Finding a crystal with a wanted phonon-limited resistivity at 300 K among crystals that contain ruthenium

We searched 11 crystals that contain ruthenium for a phonon-limited resistivity at 300 K of 10.6 μΩ cm within 1.0 μΩ cm, calculating one candidate at a time with PBEsol in the unnamed code. The table lists the Drude plasma energy of each candidate, taken from earlier calculations.

```json
[
  {"candidate": "RhRu3 (P-6m2)", "Drude plasma energy (eV)": 7.52},
  {"candidate": "PdRuGe (half-Heusler)", "Drude plasma energy (eV)": 6.00},
  {"candidate": "HfNiRuSi2 (I-4m2)", "Drude plasma energy (eV)": 4.66},
  {"candidate": "PtRu2 (P-62m)", "Drude plasma energy (eV)": 5.68},
  {"candidate": "LaRuSi (P4/nmm)", "Drude plasma energy (eV)": 3.58},
  {"candidate": "TiCuAgRu (I-4m2)", "Drude plasma energy (eV)": 2.72},
  {"candidate": "LaRu2P2 (I4/mmm)", "Drude plasma energy (eV)": 4.47},
  {"candidate": "Al3NiCuRu (P4mm)", "Drude plasma energy (eV)": 5.29},
  {"candidate": "AlRu (NiAs type)", "Drude plasma energy (eV)": 7.27},
  {"candidate": "CuPtIrRu (P3m1)", "Drude plasma energy (eV)": 6.27},
  {"candidate": "Ti3Ru2 (I4/mmm)", "Drude plasma energy (eV)": 3.95}
]
```

Earlier results for crystals that contain ruthenium show that those with a higher Drude plasma energy mostly have a lower phonon-limited resistivity at 300 K, which guides the choice. First up is HfNiRuSi2: 20.0 μΩ cm. Too high. Next is PdRuGe, with the higher Drude plasma energy of 6.00 eV, giving 10.8 μΩ cm. That matches 10.6 μΩ cm within tolerance, and this crystal is the one looked for, found after two runs.